Question: which of 12 crystals that contain antimony reaches a volume per atom of 17.96 Å³, to within 0.60 Å³? Candidates are run one after another with PBE in VASP 6.6.1. The table below gives the known mean atomic mass of each candidate.

\begin{tabular}{lr}
\hline
candidate & mean atomic mass (u) \\
\hline
FeSbAs (Pmn2\_1) & 84.18 \\
Sb2Te2Se (Pm) & 115.54 \\
BiSb (zinc blende) & 165.37 \\
Ga3In3SbP5 (Pm) & 69.19 \\
AlGa3Sb2As2 (Cm) & 78.69 \\
Ga2In4Sb3As3 (Cm) & 99.06 \\
AlGa2Sb2P (Imm2) & 73.49 \\
Li2NbSbO6 (Amm2) & 32.45 \\
Ga2In2SbN3 (P1) & 66.61 \\
GaIn2SbN2 (P3m1) & 74.86 \\
In5Sb2As2P (R3m) & 99.84 \\
In6Sb2P3N (P3m1) & 86.61 \\
\hline
\end{tabular}

Earlier results for crystals that contain antimony show that those with a higher mean atomic mass mostly have a larger volume per atom. This helps decide which candidate to try next.

First up is Ga2In4Sb3As3. Its volume per atom comes out at 30.85 Å³.

That is too high, so next comes a crystal with a lower mean atomic mass: Ga2In2SbN3, at 66.61 u. It gives 18.54 Å³.

This is the crystal the search was after, found after two runs.